### Search over biaxial strain in the (10-10) plane for a wanted density in Si3N4 (P6_3/m)

At which biaxial strain in the (10-10) plane does the density of Si3N4 (P6_3/m) reach 3.21 g/cm³, within 0.01 g/cm³? Answered by PET-OMAD-S calculations in UPET 0.3.1. Only -2.25, -1.5, -0.75 and 0 % are available as settings.

Beginning at -2.25 %: 3.26 g/cm³. The value is too high. Since stretching a crystal usually lowers its density, the next setting is -0.75 %, which gives 3.20 g/cm³. This lies within tolerance. No further runs are needed. For exactly 3.21 g/cm³, interpolation between runs gives about -1.000 %.